We look for a formation energy of -3.4650 eV/atom, to within 0.1000 eV/atom, among 13 crystals that contain barium, calculating the candidates one by one with LDA in VASP.

Before starting, we gather the mean nearest-neighbour distances of the candidates from earlier calculations, as shown in the table below.

\begin{tabular}{lr}
\hline
candidate & mean nearest-neighbour distance (Å) \\
\hline
BaSb2 (P6/mmm) & 3.2007 \\
BaLaTi2O6 (Fm-3m) & 2.1191 \\
BaMnSO2 (P4/mmm) & 2.2035 \\
BaNaTi2O6 (P4/mmm) & 2.1043 \\
Ba4ZrSnO8 (C2/m) & 2.2229 \\
BaAu2 (P6/mmm) & 2.9695 \\
Ba2LiLaTi4O12 (I4/mmm) & 2.0862 \\
BaNaZr2O6 (P4/mmm) & 2.2335 \\
Ba2TaBiO6 (Fm-3m) & 2.2108 \\
BaGe (NiAs type) & 3.3603 \\
Ba2TaRuO6 (P4/mmm) & 2.1376 \\
BaSrCuBrO2 (R3m) & 2.2421 \\
BaClF (P4/nmm) & 2.7808 \\
\hline
\end{tabular}

For crystals that contain barium, earlier results suggest that the formation energy is mostly higher where the mean nearest-neighbour distance is larger. We let this guide the search.

We start with BaGe, which gives -0.0637 eV/atom.

The value is too high. Ba2LiLaTi4O12 has a smaller mean nearest-neighbour distance, namely 2.0862 Å, so it comes next, giving -3.4814 eV/atom.

This crystal meets the target of -3.4650 eV/atom within the tolerance, which ends the search after two runs.